The target is a density of 6.03 g/cm³ for ZrO2 (P4_2/nmc), with a tolerance of 0.01 g/cm³. Runs with PBEsol in VASP are made at different values of the strain along [110] under uniaxial stress until it is met. No settings other than 0, +1, +2 and +3 % can be run.

Starting at 0 %, the calculation returns 6.15 g/cm³. So far the value is too high. The relevant fact is that stretching a crystal usually lowers its density. Accordingly, +1 % is tried next. Its result is 6.11 g/cm³.

A linear estimate from the last two results points to about +3.0 %. The closest setting that can be used is +3 %. It yields 6.03 g/cm³. This meets the target of 6.03 g/cm³ within the tolerance. Three runs were needed in total.